## Which pressure yields the wanted elastic constant C33 in Zr (hcp)

At what pressure does the elastic constant C33 of Zr (hcp) reach 176 GPa, within 1 GPa? Calculations with PET-OMAD-S in UPET 0.3.1 answer this. Runs are possible only at 0, 1.5, 3 and 4.5 GPa.

We start at 1.5 GPa and get 162 GPa. The value is too low. One run cannot tell the direction. We try 3 GPa next and get 169 GPa.

A straight line through the last two results points to 4.5 GPa. The nearest setting we can use is 4.5 GPa. It gives 176 GPa. Close enough to the target of 176 GPa. The search ends after three runs.

The table lists all runs in the order they were made.

```
pressure (GPa)  C33 (GPa)
1.5                   162
3                     169
4.5                   176
```